### Finding a crystal with a given density among crystals that contain aluminium

Our task is to find, among 12 crystals that contain aluminium, a crystal with a density of 3.15 g/cm³, within 0.20 g/cm³. Each candidate is calculated in turn with LDA, using SIESTA. The mean atomic mass of each candidate is known beforehand and is listed below.

| candidate | structure | mean atomic mass (u) |
|---|---|---|
| AlIn5PN5 | P3m1 | 58.5 |
| LiAl2AgTe4 | I-4 | 84.9 |
| Al3NiCuPt | P4mm | 66.4 |
| Sc2AlN3 | I4/mmm | 26.5 |
| AlGa2As2N | I-4m2 | 55.0 |
| ZrHf2Ti3Al2Ni | Pm | 78.3 |
| AlB2 | P6/mmm | 16.2 |
| AlCuBr4 | C2/m | 68.4 |
| Al6CoCu4Ir | P2/m | 55.6 |
| Al3NiIrRu | P4mm | 72.2 |
| AlW | Cmmm | 105.4 |
| AlRh | NiAs type | 64.9 |

Among crystals that contain aluminium, a higher mean atomic mass has mostly gone together with a higher density in earlier results. We use this trend to decide which candidate to try next.

The first candidate is AlW, and the calculation gives a density of 11.83 g/cm³.

Since the result is too high, AlB2 comes next. Its mean atomic mass of 16.2 u is lower. The calculation gives 3.22 g/cm³.

The result lies close enough to the target of 3.15 g/cm³, and this crystal is therefore the one sought.